Search over 12 films that contain molybdenum for a surface energy of 1.530 J/m², to within 0.070 J/m². Calculations: SevenNet-0 in SevenNet 0.13.0, one crystal at a time. From previous calculations, the mean nearest-neighbour distance of each candidate is as follows.

| candidate | crystal structure | film | mean nearest-neighbour distance (Å) |
|---|---|---|---|
| TaMo(100) | Cmmm | 11.2 Å | 2.713 |
| TiMo3N2(100) | Imm2 | 8.5 Å | 2.039 |
| WMoN2(11-20) | P3m1 | 8.7 Å | 1.985 |
| CoMoSi(110) | half-Heusler | 3.9 Å | 2.192 |
| TiMoC2(11-20) | P-6m2 | 3.6 Å | 2.007 |
| W2Mo(10-10) | CdI2 type | 15.4 Å | 2.570 |
| HfMoSi(001) | Pnma | 4.1 Å | 2.565 |
| TiMoN2(10-10) | P-3m1 | 4.9 Å | 2.045 |
| WMoSi3Ge(010) | Amm2 | 4.6 Å | 2.513 |
| HfMoN2(11-20) | P-6m2 | 9.0 Å | 2.046 |
| WMoSi4(100) | C2/m | 3.9 Å | 2.599 |
| TaMoN2(10-10) | P-3m1 | 7.4 Å | 2.126 |

In earlier results for films that contain molybdenum, a higher surface energy was mostly found together with a larger mean nearest-neighbour distance. This steers the choice.

Run 1: HfMoN2(11-20), with a surface energy of 0.466 J/m². The value is too low, so the next pick has a larger mean nearest-neighbour distance. WMoSi3Ge(010), with 2.513 Å, gives 1.080 J/m². Too low, so next a crystal with a larger mean nearest-neighbour distance: WMoSi4(100) (mean nearest-neighbour distance 2.599 Å), which gives 1.545 J/m². This crystal meets the target of 1.530 J/m². Search ended after three runs.